### Search over pressure for the band gap of AlSb (zinc blende)

For AlSb (zinc blende), the pressure giving a band gap of 1.430 eV, within 0.009 eV, was sought. The runs used r2SCAN in GPAW. Runs were available for 0, 2, 4 and 8 GPa, and only for these.

Starting at 0 GPa, the calculation returned 1.519 eV. With the first run at the end of the range and its value too high, only one direction was left to search. The run at 4 GPa followed and returned 1.429 eV.

The result lay within the tolerance of the target, so no further runs were made. By interpolating between the runs, the setting for exactly 1.430 eV was estimated at about 3.96 GPa.